## Determination of the biaxial strain in the (001) plane that gives AlGa3P4 (P-43m) a prescribed strain normal to the plane

This entry determines the biaxial strain in the (001) plane at which AlGa3P4 (P-43m) attains a strain normal to the plane of 1.519 %, within a tolerance of 0.300 %. The calculations use PET-OMAD-S and were run in UPET 0.3.1. It should be understood that results can be obtained solely at -3, -1.5, +1.5 and +3 %.

The first run, at +3 %, gives −3.040 %. The value obtained so far is too low. Since a crystal that is stretched in a plane usually gets thinner across it, the next run is made at −1.5 %, which gives 1.486 %. This result agrees with the target of 1.519 % within the tolerance, and the search ends after two runs.